The goal is to find, among 10 crystals that contain indium, a crystal whose band gap is 0.401 eV to within 0.030 eV. The band gap was computed with PBEsol+D3 in GPAW 26.7.0, candidate by candidate. For the geometries, I used structures that had already been relaxed with r2SCAN+D3(BJ), a different method. For each candidate, the mean atomic mass is already available:

| candidate | structure | mean atomic mass (u) |
|---|---|---|
| Ga7InSe7S | P3m1 | 74.23 |
| In2BiAs | P4mm | 128.39 |
| GaIn5Te3Se3 | Cm | 105.29 |
| In4Te2SeS | Cm | 103.19 |
| InSe | P-6m2 | 96.90 |
| In2TeSe | P-6m2 | 109.05 |
| In4Se3S | Cm | 91.03 |
| In2Te5 | Cmc2_1 | 123.95 |
| InTe | P-6m2 | 121.21 |
| InS | P-6m2 | 73.44 |

Looking at earlier results for crystals that contain indium, those with a higher mean atomic mass tend to have a smaller band gap. I used that to pick candidates.

First up: In4Te2SeS, with a band gap of 0.211 eV. The value falls short, so the search moves to a lower mean atomic mass. InSe, with 96.90 u, comes out at 0.302 eV. Drawing a straight line through the previous two points, the target should be near a mean atomic mass of 90.06 u. The nearest remaining candidate is In4Se3S (Cm), at 91.03 u, which gives 0.435 eV. After three runs, I have to report that the search came up empty. The results and the search rule both point to a mean atomic mass somewhere between 91.03 u and 96.90 u, and there's no untried candidate in that interval. In4Se3S (Cm)'s value of 0.435 eV was the nearest we got.